Among 13 crystals that contain indium, we seek one with a bulk modulus of 38.18 GPa (within 3.00 GPa). Candidates are calculated singly, with MACE-MPA-0 in MACE, until one meets this.

Each candidate's formation energy, known from earlier work of this kind, is given in the table that follows.

| candidate | structure | formation energy (eV/atom) |
|---|---|---|
| InAg5BiO6 | P312 | -0.75 |
| MgIn3 | Cu3Au type | -0.04 |
| Al3In2As3P2 | Cm | -0.41 |
| Ga3InSbAs2P | Pm | -0.22 |
| In4As3P | I-42m | -0.25 |
| Y2Sc2AlInN6 | P2/m | -1.25 |
| In6As5P | Pm | -0.24 |
| MgSc2In2CdO8 | Pm | -2.39 |
| AlGa3In2Sb6 | P31m | -0.15 |
| InAg5 | P-62m | -0.04 |
| La2InCu | P4/mmm | -0.33 |
| AlGa2In3Cu6O12 | P-31m | -1.43 |
| LiMg2InS4 | I-42m | -1.19 |

Among crystals that contain indium, a higher formation energy has mostly gone together with a lower bulk modulus in earlier results, and this is used to choose among the candidates.

First, Y2Sc2AlInN6 is calculated, giving 181.25 GPa.

As the result lies above the target, the next choice is MgIn3, with a higher formation energy of -0.04 eV/atom. It gives 36.58 GPa.

Since this agrees with 38.18 GPa, the crystal sought has been found, after two runs.